**Selecting a crystal from the crystals that contain hafnium by its shear modulus**

To find a crystal among 14 crystals that contain hafnium with a shear modulus of 18.30 GPa (within 3.00 GPa), candidates were calculated one after another at the SevenNet-l3i5+D3(BJ) level using SevenNet. For each candidate, the table below gives the formation energy obtained in earlier calculations.

```
candidate   structure  formation energy (eV/atom)
HfSi5C6          P3m1                       -0.20
HfSi2SnO8       I-4m2                       -2.71
Ba3Hf2SnO9      P-3m1                       -3.11
Y4Hf3TiO14       R-3m                       -3.57
Hf2SiSnO8       I-4m2                       -2.82
ZrHfI4Cl4          P2                       -1.57
Zr3HfS8          R-3m                       -1.64
HfZnO3           C2/m                       -2.68
RbHf2AlO6      P4/mmm                       -2.96
SrCaHf2O6        Imm2                       -3.48
Hf2PS2Cl           Pm                       -1.43
Zr2Hf3S10        C2/m                       -1.67
HfSi4GeN8          Pm                       -1.04
HfO2           P2_1/c                       -3.63
```

Since earlier results for crystals that contain hafnium show that a higher formation energy mostly goes with a lower shear modulus, the candidates are chosen with this in mind.

The search starts with Zr2Hf3S10, which yields a shear modulus of 27.80 GPa. Being too high, this led us to a candidate with a higher formation energy, namely Hf2PS2Cl (-1.43 eV/atom), for which the calculation gives 19.99 GPa. As this value agrees with 18.30 GPa within the tolerance, this is the crystal sought, and the search ends here.